Our aim was to identify, among 15 crystals that contain scandium, a crystal with a band gap of 1.133 eV to within 0.070 eV. Each candidate's band gap was calculated in turn with r2SCAN in VASP 6.6.1. Before these calculations, the crystal structures had been relaxed with PBEsol. Below, each candidate appears with its mean atomic mass, which was available from the outset.

\begin{tabular}{lrr}
\hline
candidate & structure & mean atomic mass (u) \\
\hline
ScNbC2 & R-3m & 40.5 \\
ScBiSeO2 & Cmcm & 73.0 \\
ScInN2 & P-3m1 & 46.9 \\
ScCuW2O8 & C2/c & 50.3 \\
KScPb2O6 & Amm2 & 59.4 \\
Li2ScRhO4 & P-3m1 & 28.2 \\
YScIn2N4 & P4/mmm & 52.4 \\
Sc5In3N8 & Cmm2 & 42.6 \\
Sc2AlGaN4 & Imm2 & 30.3 \\
ScNbFeRu & P4mm & 73.7 \\
LiScNbAlO6 & Pm & 26.8 \\
ScAgGe & P-62m & 75.2 \\
YScIn2N4 & R3m & 52.4 \\
YSc2AlN4 & I-4m2 & 32.7 \\
ScTaPb2 & Amm2 & 160.1 \\
\hline
\end{tabular}

For crystals that contain scandium, previous results indicate that the band gap tends to be smaller where the mean atomic mass is higher, and the choice of the next candidate followed this trend.

1. A first calculation, for YScIn2N4 (P4/mmm), yielded a band gap of 0.495 eV.
2. Since the value lay below the target, the next candidate was Sc2AlGaN4, which has a lower mean atomic mass of 30.3 u, and its calculation returned 1.168 eV.

That matches the target of 1.133 eV, and the search was complete.